The aim is to find, among 11 crystals of three elements, a crystal whose maximum zone-centre phonon frequency without LO shift is 92 cm⁻¹ to within 7 cm⁻¹. The maximum zone-centre phonon frequency without LO shift was computed with PBE+D3 in CP2K, one candidate at a time. The following table lists the volume per atom of each candidate, taken from earlier calculations.

| candidate | structure | volume per atom (Å³) |
|---|---|---|
| In2TeSe | R3m | 33.305 |
| In2SbAs | P-4m2 | 32.480 |
| GaAlSb2 | P3m1 | 29.739 |
| Ga2SbAs | R3m | 26.554 |
| Bi3Te2S | P-3m1 | 32.303 |
| Cd3Te2Se | P3m1 | 33.114 |
| HgPbTe2 | P3m1 | 40.939 |
| BaIBr | half-Heusler | 43.242 |
| Hg2TeS | P3m1 | 30.690 |
| GeSnO4 | Cmmm | 11.181 |
| LiSbSe2 | R-3m | 23.106 |

Earlier results for crystals of three elements show that those with a larger volume per atom mostly have a lower maximum zone-centre phonon frequency without LO shift. We use this to guide the choice of candidates.

A first calculation for Hg2TeS gives 236 cm⁻¹. Too high a value calls for a larger volume per atom. The next candidate is HgPbTe2, at 40.939 Å³, and it gives 137 cm⁻¹. The value lies above the target. A crystal with a larger volume per atom is therefore next: BaIBr, whose volume per atom is 43.242 Å³. It gives 93 cm⁻¹. This crystal therefore meets the requirement, and no further candidates need to be calculated.